The task is to find, among 8 hafnium-doped crystals that contain oxygen, a crystal with a substitution energy of −3.5 eV, within 0.2 eV. Each candidate is calculated in turn with r2SCAN+rVV10 in the unnamed code. From earlier calculations we already know the distance to the site's neighbours of each candidate:

<table>
<tr><th>candidate</th><th>crystal structure</th><th>defect</th><th>mean distance to neighbours (Å)</th></tr>
<tr><td>ScTaO4</td><td>P2/c</td><td>Hf-doped, cell of 24 atoms</td><td>2.0865</td></tr>
<tr><td>LaVO4</td><td>P2_1/c</td><td>Hf-doped, cell of 24 atoms</td><td>1.9741</td></tr>
<tr><td>NbVO5</td><td>Cm</td><td>Hf-doped, cell of 28 atoms</td><td>2.0541</td></tr>
<tr><td>In2Si2O7</td><td>C2/m</td><td>Hf-doped, cell of 33 atoms</td><td>2.0878</td></tr>
<tr><td>Sr3V2O8</td><td>R-3m</td><td>Hf-doped, cell of 26 atoms</td><td>1.9116</td></tr>
<tr><td>PbTiO3</td><td>P4mm</td><td>Hf-doped, cell of 40 atoms</td><td>2.2483</td></tr>
<tr><td>LiLa2FeO6</td><td>R-3</td><td>Hf-doped, cell of 40 atoms</td><td>2.4324</td></tr>
<tr><td>BiVO4</td><td>I4_1/a</td><td>Hf-doped, cell of 24 atoms</td><td>2.2258</td></tr>
</table>

Earlier results for hafnium-doped crystals that contain oxygen show that those with a larger distance to the site's neighbours mostly have a lower substitution energy. We use this to guide the choice. The search begins with Hf-doped NbVO5, which gives 0.2 eV. With the result above the target, the next choice is Hf-doped BiVO4, which has a larger distance to the site's neighbours of 2.2258 Å. Its result is −5.6 eV. Since the result is below the target, we pick a crystal with a smaller distance to the site's neighbours, namely Hf-doped In2Si2O7 (2.0878 Å). It gives −3.4 eV. The search stops at Hf-doped In2Si2O7, which gives −3.4 eV and so meets the target. It took three runs.